# Search over biaxial strain in the (001) plane for a given in-plane stress of TaNb3N4 (Imm2)

The question addressed here is which biaxial strain in the (001) plane gives TaNb3N4 (Imm2) an in-plane stress of -9.502 GPa, to within 2.000 GPa. Runs are carried out with PBEsol in VASP 6.6.1. The set of permitted settings is limited to -2.4, -1.2, +1.2 and +2.4 %, and any run must use one of these.

A first calculation at -2.4 % returns -18.582 GPa. The value so far is too low. Since more stretching needs more tensile stress, the next setting lies on the side this indicates, and +1.2 % gives 8.133 GPa. The last two points, joined by a straight line, meet the target at around -1.2 %. Taking the nearest available setting, -1.2 %, the result is -8.985 GPa. The result is within tolerance, which concludes the search.

All runs discussed in this section are collected in the table below, in chronological order.

| strain (%) | in-plane stress (GPa) |
|---|---|
| -2.4 | -18.582 |
| 1.2 | 8.133 |
| -1.2 | -8.985 |